Here we search 15 crystals that contain iron for one whose net spin moment per atom comes to 1.60 μB within 0.07 μB. Calculations with PBEsol in GPAW are run for one candidate at a time. The following table gives, for each candidate, the density of states near the Fermi level found in earlier calculations.

| candidate | DOS within 0.2 eV of the Fermi level (states/eV per atom) |
|---|---|
| LiFeAgTe2 (C2/m) | 0.906 |
| FeNiB8 (C2/m) | 0.446 |
| Fe5Co2Ni2Pd (P4/mmm) | 1.107 |
| Fe4Co5Pt (Cmmm) | 0.950 |
| Ti2Fe4PbC (R-3m) | 0.917 |
| Fe3Co2Ni (P4/mmm) | 1.035 |
| MnFe2Ni3 (Pmmm) | 1.067 |
| FeMoB (P-62m) | 0.548 |
| Fe3Ni5 (Pm) | 1.008 |
| Ga2Fe6C (P4/mmm) | 0.734 |
| Fe2CoPt (Cmcm) | 0.804 |
| La2VFeS6 (Fm-3m) | 0.884 |
| Al2FeRuO6 (R3) | 0.717 |
| AlFe2BiO6 (C2/m) | 0.355 |
| Mg2TaFeO6 (Fm-3m) | 0.331 |

A useful guide here comes from earlier results for crystals that contain iron. In these, a higher density of states near the Fermi level is mostly found together with a larger net spin moment per atom, and we chose candidates accordingly. The calculation for Fe4Co5Pt, the first candidate, gives 1.94 μB. That is too high. The next candidate should have a lower density of states near the Fermi level, so we choose Fe2CoPt, with 0.804 states/eV per atom, and obtain 1.86 μB. This is too high, so we next take a crystal with a lower density of states near the Fermi level: Al2FeRuO6, whose density of states near the Fermi level is 0.717 states/eV per atom. It gives 0.34 μB. If the result changes linearly with the density of states near the Fermi level through the last two points, the target lies at about 0.789 states/eV per atom. We therefore take Ga2Fe6C, whose density of states near the Fermi level of 0.734 states/eV per atom is the closest left, and get 1.13 μB. After four runs, the search ends without a match. The results so far and the rule that guided the search indicate that the crystal we want should have a density of states near the Fermi level between 0.734 states/eV per atom and 0.804 states/eV per atom. None of the candidates left untried falls in that range, however. The closest result came from Fe2CoPt, at 1.86 μB.